At what biaxial strain in the (010) plane does TiSnPb2O6 (Pmm2) have a minimum direct gap of 1.85 eV, within 0.01 eV? Calculations with PBE in VASP answer this. The data cover the settings 0, +0.5, +1 and +1.5 % and no others.

At 0 %, the starting point, the result is 1.89 eV. Too high a value at the very first setting, which lies at one end of the range, leaves settings on one side only. Of these, +1 % is tried next and gives 1.81 eV. A straight line through the last two runs reaches the target at about +0.50 %. The nearest available setting is +0.5 %, which gives 1.85 eV. Here the result is close enough to 1.85 eV to fall within the tolerance, which ends the search.